The task is to find the biaxial strain in the (0001) plane at which the volume per atom of PbSb2O6 (P-31m) reaches 14.444 Å³, within 0.040 Å³. We answer it with r2SCAN calculations in VASP 6.6.1. Here the available settings are -4.5, -3, -1.5 and 0 %, and results exist for no others.

Starting at 0 %, the result is 14.710 Å³. As the value we have is too high, we use the fact that stretching a crystal usually gives it more volume to decide where to go next. This points to −3 %, for which the calculation gives 14.330 Å³. A linear estimate based on the last two runs gives about −2.1 %. The nearest possible setting, −1.5 %, yields 14.525 Å³. No available setting meets the tolerance. The settings −3 % and −1.5 % are neighbours and their results bracket 14.444 Å³, but both miss it by too much. The best we can offer is −1.5 %, which gives 14.525 Å³, while linear interpolation between the two places the target at roughly −2.1 %.